## Choosing the biaxial strain in the (111) plane for a desired volume per atom in CuBr (zinc blende)

This section determines the biaxial strain in the (111) plane for which CuBr (zinc blende) attains a volume per atom of 23.200 Å³, to within 0.040 Å³, using PBE calculations in VASP. For this question, the available settings are -1, 0, +1 and +2 %. Runs at any setting in between cannot be made.

The search begins at +2 %, where the result is 23.977 Å³. Stretching a crystal usually gives it more volume, as is known from physics. With the current value too high, this fixes the side on which the next setting lies, and +1 % was therefore run. Its result was 23.712 Å³. A straight line through the last two results reaches the target at about −0.9 %. The nearest available setting is −1 %, which gives 23.206 Å³. The value now agrees with the target of 23.200 Å³ within the tolerance, and the search is complete after three runs.